This part asks at which pressure the band gap of La2ScInO6 (P2_1/c) comes to 3.826 eV, with a tolerance of 0.020 eV. To answer this, calculations were run with PBEsol in the unnamed code. Only a fixed set of settings is available for the runs, namely 0, 3, 6 and 9 GPa.

A first run is made at 0 GPa, and it gives 3.690 eV. Since the first result was too low and it came from the setting at the very end of the range, the search had to move in the only direction left. This led to 3 GPa, which gave 3.816 eV. This is within the tolerance of the target, so the search ends here.